Target density of states near the Fermi level of FeNi (C2/m) via control of thickness of a film with (100) faces

Objective: find the thickness of a film with (100) faces at which the density of states near the Fermi level of FeNi (C2/m) reaches 1.155 states/eV per atom within 0.008 states/eV per atom. Each run is a PBE calculation in VASP. Runs are available only at the following settings: 4.1, 8.3, 12.4 and 16.5 Å.

The initial calculation at 8.3 Å yields 1.030 states/eV per atom. Since the value falls short of the target and a single point gives no slope, a run at 12.4 Å follows. Result: 1.024 states/eV per atom. The last step went in the wrong direction. The next run is at 4.1 Å, on the other side, and gives 1.159 states/eV per atom. This value lies within the tolerance around the target of 1.155 states/eV per atom, so the search stops here.